We determine the biaxial strain in the (001) plane at which the in-plane stress of Si3Ge2SnC2 (Cm) reaches -1.7 GPa to within 0.2 GPa, using PBE calculations in SIESTA. The settings considered here are limited to -1, -0.5, +0.5 and +1 %.

An initial run at -0.5 % yields -0.9 GPa. The result to date is too high. It is established that more stretching needs more tensile stress, so the search continues with -1 %, for which a value of -1.8 GPa is obtained. As this matches -1.7 GPa within the tolerance, the procedure is complete after two runs.